The question for Au3Pd2Ir (C2/m) is at which biaxial strain in the (100) plane its density of states near the Fermi level reaches 0.86 states/eV per atom, within 0.01 states/eV per atom. We answer it with PBEsol calculations in GPAW. We can run the calculations at -2.4, -1.6, -0.8 and 0 % and at no other settings.

At 0 %, the first result is 0.94 states/eV per atom. Too high at the very first setting, which was already at the edge of the range. So the search can only continue on one side, and -0.8 % is the next stop. It returns 0.92 states/eV per atom. We are heading the right way, just not far enough yet. At -1.6 % the result is 0.89 states/eV per atom. A straight line through the last two runs reaches the target at about -2.40 %. The nearest available setting is -2.4 %, which gives 0.85 states/eV per atom. That is inside the tolerance, so the search stops here after four runs.

Here is the full list of runs described above, in order:

| strain (%) | DOS within 0.2 eV of the Fermi level (states/eV per atom) |
|---|---|
| 0 | 0.94 |
| -0.8 | 0.92 |
| -1.6 | 0.89 |
| -2.4 | 0.85 |